To settle which pressure yields a density of 3.90 g/cm³ for Al3SbAsP (P3m1), within 0.02 g/cm³, a series of PET-MAD-S 1.6 calculations was run in UPET 0.3.1. Because runs can only be performed at 0, 2, 4, 6 and 8 GPa, the question comes down to choosing among these settings.

Starting at 0 GPa, the calculation returns 3.54 g/cm³. So far the result is too low. Physics offers a guide here: pressure raises the density. Following that hint, the next run uses 2 GPa and yields 3.64 g/cm³. A straight line through the last two runs reaches the target at about 7.2 GPa. The nearest available setting is 8 GPa, which gives 3.91 g/cm³. That falls inside the tolerance, which brings the search to a close.

The following table brings all of the runs together, keeping the order in which they were done.

| pressure (GPa) | density (g/cm³) |
|---|---|
| 0 | 3.54 |
| 2 | 3.64 |
| 8 | 3.91 |